Which of the crystals that contain phosphorus has the wanted Young's modulus

This section searches 12 crystals that contain phosphorus for a Young's modulus of 82.44 GPa, with a tolerance of 4.00 GPa. The calculations use PET-MAD-S 1.6 in UPET 0.3.1 and proceed candidate by candidate. The mean nearest-neighbour distance of each candidate has been calculated before. The table that follows reports these results.

| candidate | mean nearest-neighbour distance (Å) |
|---|---|
| Au4Pb2SbAsP2 (Cm) | 2.4814 |
| Y4P2Se3 (P-43m) | 2.7474 |
| K2Mg2SbP (P4mm) | 2.9941 |
| Al3In3As5P (Cm) | 2.4941 |
| Ga5Sb2AsP2 (Pm) | 2.4557 |
| In4PN3 (P-43m) | 2.2362 |
| Cu4BiAsP2S4 (Pm) | 2.2406 |
| YP (zinc blende) | 2.7226 |
| AlGaInP3 (Cm) | 2.3903 |
| Al3Ga2As2P3 (Imm2) | 2.3835 |
| Al3Ga3P2N4 (Cm) | 1.9912 |
| Al7AsP6 (Cm) | 2.3758 |

Among crystals that contain phosphorus, a larger mean nearest-neighbour distance has in earlier results mostly gone together with a lower Young's modulus. The search draws on this tendency.

Starting with Al3Ga3P2N4, we obtain 196.04 GPa.

The result exceeds the target. We therefore turn to Al3In3As5P, whose mean nearest-neighbour distance of 2.4941 Å is larger. Its value is 84.26 GPa.

This value is close enough to the target of 82.44 GPa. The search among the crystals ends here.